Pressure needed for a given mean nearest-neighbour distance in HfZn2SnN4 (Pc)

Which pressure gives HfZn2SnN4 (Pc) a mean nearest-neighbour distance of 2.033 Å, within 0.003 Å? Runs with PBE in the unnamed code settle it. Runs are possible only at the following settings: 0, 4, 8 and 16 GPa.

Starting at 0 GPa gives 2.069 Å.

The current value is too high. It is known that pressure usually brings the atoms closer together. This points to 8 GPa, and the run there gives 2.031 Å.

This meets the target of 2.033 Å within the tolerance, and the search ends after two runs.